We sought the pressure at which the lattice parameter c of Mg3Zn3Cd2O8 (Cm) reaches 5.61 Å within 0.01 Å, using WC calculations in SIESTA. Calculations are available only at the following settings: 0, 3, 6 and 12 GPa.

We began at 6 GPa, which yields 5.70 Å.

It is known that pressure usually shortens the lattice parameters. As the value so far was too high, the search moved to 12 GPa, where the result was 5.62 Å. With the target of 5.61 Å reproduced within the tolerance, the search is complete.